### The biaxial strain in the (100) plane required for a prescribed mean nearest-neighbour distance in Si9Ge3N16 (P1)

At which biaxial strain in the (100) plane does Si9Ge3N16 (P1) attain a mean nearest-neighbour distance of 1.7487 Å within 0.0005 Å? I address this question with PBE in the unnamed code. The settings available to me were -1.5, -1, -0.5 and 0 %, and I have no results in between.

My first run, at 0 %, gives 1.7520 Å.

At this point my result was too high. It is known that stretching a crystal usually moves its atoms apart, so the next setting I chose was -1 %, and it yielded 1.7450 Å.

Following a straight line through the last two runs, the target should lie near -0.47 %. The nearest available setting, -0.5 %, gives 1.7484 Å.

The result agrees with 1.7487 Å within the tolerance, which concluded the search. In total I made three runs.